# Reaching a wanted mean nearest-neighbour distance in Pb4TeSe2S (C2/m): a scan of the biaxial strain in the (001) plane

For Pb4TeSe2S (C2/m), the biaxial strain in the (001) plane is varied until the mean nearest-neighbour distance reaches 3.021 Å within 0.002 Å, with each run calculated by PET-OMAD-S in UPET. The choice is limited to -1.5, -0.75, 0, +0.75 and +1.5 %, because runs were possible only at these settings.

Starting at 0 % gives a value of 3.030 Å.

Up to this point the value was too high. It is known that stretching a crystal usually moves its atoms apart, so the search moved to -0.75 % and obtained 3.021 Å.

This meets the target within the tolerance, which ended the search.